I sought the biaxial strain in the (0001) plane at which the volume per atom of InBP2 (R3m) comes to 17.8 Å³ with a tolerance of 0.1 Å³, running PET-OMAD-S calculations in UPET 0.3.1 at several settings. The available data are limited to the settings -1.2, 0, +1.2 and +2.4 %.

I started the search at +1.2 %, where the value comes out as 18.1 Å³. The value so far is too high. Since stretching a crystal usually gives it more volume, I move to -1.2 %, which gives 17.4 Å³. A linear estimate from the last two results places the target near +0.2 %. I therefore ran at 0 %, the closest setting available, which gives 17.8 Å³. That is close enough to 17.8 Å³, and the search is complete.